# Selection among crystals that contain indium of a crystal with a prescribed effective hole mass

One of 12 crystals that contain indium with an effective hole mass of 0.42 mₑ, within a tolerance of 0.07 mₑ, is sought. The candidates are calculated in turn with r2SCAN, using the unnamed code.

The table below lists the minimum direct gap of the candidates, as obtained in earlier calculations.

```json
[
  {"candidate": "LaScIn2O6", "structure": "P-6m2", "minimum direct gap (eV)": 2.0},
  {"candidate": "AlGaIn2S6", "structure": "Cm", "minimum direct gap (eV)": 1.9},
  {"candidate": "Al2GaInBN5", "structure": "R3m", "minimum direct gap (eV)": 1.5},
  {"candidate": "Li2ScInO4", "structure": "I-4m2", "minimum direct gap (eV)": 4.1},
  {"candidate": "Al3Ga2InP6", "structure": "P31m", "minimum direct gap (eV)": 2.1},
  {"candidate": "ZnIn2SnO6", "structure": "R3", "minimum direct gap (eV)": 2.0},
  {"candidate": "AlIn5AsP5", "structure": "P3m1", "minimum direct gap (eV)": 0.9},
  {"candidate": "ScGa2InS6", "structure": "Imm2", "minimum direct gap (eV)": 0.6},
  {"candidate": "Ga2InBN4", "structure": "P3m1", "minimum direct gap (eV)": 1.3},
  {"candidate": "YAl2InN4", "structure": "P-42m", "minimum direct gap (eV)": 2.3},
  {"candidate": "YInN2", "structure": "P4/nmm", "minimum direct gap (eV)": 1.2},
  {"candidate": "Sr3TaIn3Si2O14", "structure": "P321", "minimum direct gap (eV)": 3.7}
]
```

The selection makes use of the observation, from earlier results for crystals that contain indium, that a larger minimum direct gap is mostly accompanied by a larger effective hole mass. The calculation is first performed for LaScIn2O6, yielding an effective hole mass of 0.88 mₑ. To lower the result, a crystal with a smaller minimum direct gap is required, and Ga2InBN4, with 1.3 eV, is selected. It gives 0.48 mₑ. With this, the crystal that was sought has been found.